Calculations with PBE+D3(BJ) in VASP, carried out for one candidate at a time, are used to find which of 12 crystals of space group P-6m2 that contain chlorine has a density of 6.88 g/cm³ within 0.20 g/cm³. The candidates and their previously known mean atomic mass are as follows.

```
candidate   mean atomic mass (u)
YNbAs2Cl2                  67.09
LiVNCl                     26.83
Ag3BrCl2                   79.07
TaFeP2Cl2                  61.61
TaMoSb2Cl2                 98.55
RuWAs2Cl2                  84.28
TaMoAs2Cl2                 82.94
ScNbAs2Cl2                 59.77
ReMoP2Cl2                  69.17
VInP2Cl2                   49.77
TaWAs2Cl2                  97.59
ScNbSb2Cl2                 75.38
```

Earlier results for crystals of space group P-6m2 that contain chlorine show that those with a higher mean atomic mass mostly have a higher density. This trend guides the choice of candidates.

The search begins with TaMoSb2Cl2, whose density comes out as 7.91 g/cm³. This is too high, so a crystal with a lower mean atomic mass is taken next: RuWAs2Cl2, whose mean atomic mass is 84.28 u. It gives 7.79 g/cm³. A result above the target calls for a crystal with a lower mean atomic mass. The next candidate, ReMoP2Cl2 (69.17 u), gives 6.97 g/cm³. The result matches the target of 6.88 g/cm³ within the tolerance, so this is the crystal that was looked for.